**Identification of a crystal with a specified effective electron mass among crystals that contain bismuth**

The search concerns which of 15 crystals that contain bismuth has an effective electron mass of 0.29 mₑ to within 0.05 mₑ. Candidates are evaluated one by one using PBEsol in VASP. The crystal structures had been relaxed beforehand with PBE. The band gap of each candidate, as known from earlier calculations, is listed in the following table.

```json
[
  {"candidate": "GaIn2BiO6", "structure": "R3", "band gap (eV)": 2.0},
  {"candidate": "B3BiO6", "structure": "C2", "band gap (eV)": 3.9},
  {"candidate": "Sc3BiO6", "structure": "R3", "band gap (eV)": 3.0},
  {"candidate": "LaAl2BiO6", "structure": "R3", "band gap (eV)": 3.1},
  {"candidate": "Ca2TaBiO6", "structure": "I4/m", "band gap (eV)": 2.5},
  {"candidate": "NaBiO2", "structure": "C2/m", "band gap (eV)": 1.5},
  {"candidate": "Al5BiSb4", "structure": "I-4m2", "band gap (eV)": 0.8},
  {"candidate": "LaAl2BiO6", "structure": "P4_2/mcm", "band gap (eV)": 2.7},
  {"candidate": "Sc2AlBiO6", "structure": "R3", "band gap (eV)": 2.7},
  {"candidate": "NaZr2BiO6", "structure": "C2/m", "band gap (eV)": 3.2},
  {"candidate": "Al6BiSb5", "structure": "P-4m2", "band gap (eV)": 0.9},
  {"candidate": "SrCuBiSe3", "structure": "Cmcm", "band gap (eV)": 1.1},
  {"candidate": "CsRbTl2Bi4O8", "structure": "C2", "band gap (eV)": 2.1},
  {"candidate": "NbBiH2O6", "structure": "R-3", "band gap (eV)": 0.8},
  {"candidate": "LaAl2BiO6", "structure": "P4/nbm", "band gap (eV)": 2.8}
]
```

For crystals that contain bismuth, it is known from earlier results that the effective electron mass is mostly larger where the band gap is larger. This relation is applied when candidates are chosen.

The first candidate, LaAl2BiO6 (P4_2/mcm), yields an effective electron mass of 0.46 mₑ.

The result lies above the target, and the next candidate is therefore Ca2TaBiO6, whose band gap is smaller at 2.5 eV. A value of 0.65 mₑ is obtained.

Against the rule of thumb, Ca2TaBiO6 gives a value further from the target. The band gap is therefore not the only relevant factor, and further candidates are examined. A smaller band gap is sought next because the value is too high, and NaBiO2, with a band gap of 1.5 eV, gives 0.51 mₑ.

A smaller band gap is sought next because the value is too high, and SrCuBiSe3, with a band gap of 1.1 eV, gives 0.26 mₑ.

With this value, the target of 0.29 mₑ is reached, and this crystal was taken as the answer after four runs.